The density of crystals of space group P3m1 that contain carbon and the selection of a candidate

The question was which of 13 crystals of space group P3m1 that contain carbon had a density of 5.558 g/cm³, within 0.300 g/cm³. The density was calculated with MACE-MPA-0 in MACE, one candidate at a time. The table below lists the mean atomic mass of the candidates, which was known before the search began.

| candidate | mean atomic mass (u) |
|---|---|
| Sn2C | 83.1 |
| TaWCO | 98.2 |
| NbMoSiC | 57.2 |
| Al5Ga5C6N2 | 32.4 |
| Hf2Si3C5 | 50.1 |
| Ge11C | 67.6 |
| Ta2NbCN2 | 82.5 |
| TaNb2CN2 | 67.8 |
| HfNb5CN5 | 60.4 |
| SrHfCO | 73.5 |
| Si6GePb2C7 | 46.2 |
| TiNb2WC4 | 58.2 |
| Si2Ge2SnC | 55.4 |

The selection was guided by earlier results for crystals of space group P3m1 that contain carbon, in which the density was mostly higher where the mean atomic mass was higher.

1. For Al5Ga5C6N2, the first candidate, the density was 4.507 g/cm³.
2. Too low a value led to Si6GePb2C7, whose mean atomic mass of 46.2 u was higher. The calculation gave 5.646 g/cm³.

The crystal examined last was accordingly the one being looked for.